This section searches 16 films that contain aluminium for one whose electron affinity is 3.05 eV, within 0.10 eV. Each candidate is calculated in turn with SCAN in VASP. The crystal structures had been relaxed with PBE before these calculations.

The table below collects the band gap of the candidates, as found in earlier calculations.

| candidate | crystal structure | film | band gap (eV) |
|---|---|---|---|
| Al2InAs3(010) | Imm2 | 6.2 Å | 0.41 |
| Al4GaP5(11-20) | R3m | 5.8 Å | 0.67 |
| AlGa2As3(11-20) | P3m1 | 10.2 Å | 1.04 |
| YAl3N4(100) | C2/m | 19.8 Å | 1.39 |
| AlGa2AsPN(010) | – | 7 Å, As at the surface | 2.04 |
| Al2BAs3(11-20) | P3m1 | 7.7 Å | 1.10 |
| Al2Ga3Sb2As3(100) | I-4m2 | 4.2 Å | 1.15 |
| Al2SbAs(11-20) | R3m | 8.5 Å | 1.13 |
| Al2O3(0001) | R-3c | 4.4 Å | 3.95 |
| AlN(110) | zinc blende | 7.8 Å | 2.71 |
| AlGa2SbPN(010) | – | 7 Å, Sb at the surface | 1.69 |
| Al2AsP(11-20) | R3m | 4.0 Å | 2.40 |
| AlCuS2(110) | I-42d | 9.4 Å | 1.72 |
| Al2In3As4P(11-20) | R3m | 8.4 Å | 1.42 |
| MgAl2N2(11-20) | R-3m | 9.1 Å | 0.99 |
| AlGa3O6(100) | – | 12 Å, Al at the surface | 2.89 |

Since earlier results for films that contain aluminium show that those with a larger band gap mostly have a smaller electron affinity, the band gap of each candidate offered a guide to where its electron affinity would lie. The first result is that of Al2O3(0001): 1.94 eV. This is too low, so a crystal with a smaller band gap is next: AlN(110), whose band gap is 2.71 eV. It gives 2.99 eV. With this, the search has found the crystal it was looking for after two runs.